At which biaxial strain in the (0001) plane does the density of HfTi6C7 (R-3m) come to 6.32 g/cm³, within 0.02 g/cm³? I answered this with PBE calculations in VASP 6.6.1. The settings are limited to -4.5, -3, -1.5 and 0 %, so any run has to use one of them.

The first run, at 0 %, gave 6.19 g/cm³. The value so far is too low. Since stretching a crystal usually lowers its density, I moved to -1.5 %, which gave 6.33 g/cm³. Since this lies within the tolerance, no further runs were needed. The search took two runs in total.